The aim is to find the biaxial strain in the (001) plane at which the volume per atom of Ge2SeS (Pmc2_1) reaches 22.88 Å³, to within 0.08 Å³. This is answered with rev-vdW-DF2 calculations in Quantum ESPRESSO. Runs may be carried out at -1.2, 0, +1.2 and +2.4 %, and at no other settings.

The first run, at 0 %, gives 22.29 Å³. It is known that stretching a crystal usually gives it more volume. With the present value too low, the search therefore moves to +2.4 %, which returns 23.12 Å³.

The last two points, joined by a straight line, meet the target at around +1.7 %. Taking the nearest available setting, +1.2 %, the result is 22.72 Å³. Between the adjacent settings +1.2 % and +2.4 % the result crosses 22.88 Å³, but neither result is within tolerance, so no available setting qualifies. The closest is +1.2 % (22.72 Å³). Interpolating linearly between them gives an estimate of about +1.7 %.